### Tuning the mean nearest-neighbour distance of CrB (Cmcm) by thickness of a film with (001) faces

Problem: for CrB (Cmcm), which thickness of a film with (001) faces brings the mean nearest-neighbour distance to 1.9350 Å within 0.0003 Å? Each trial is a PBEsol calculation in GPAW 26.7.0. Only the settings 4.3, 5.8, 7.2 and 8.7 Å can be used for runs.

A first run at 5.8 Å yields 1.9303 Å. This is too low, and one run cannot show which way to go, so a second run is made at 4.3 Å. It gives 1.9228 Å. Wrong direction. Going to 8.7 Å, on the other side, gives 1.9357 Å. The target lies between the results at 5.8 Å and 8.7 Å, so 7.2 Å, between the two, comes next. It gives 1.9350 Å. Answer: 7.2 Å, which gives 1.9350 Å. Four runs were needed in all.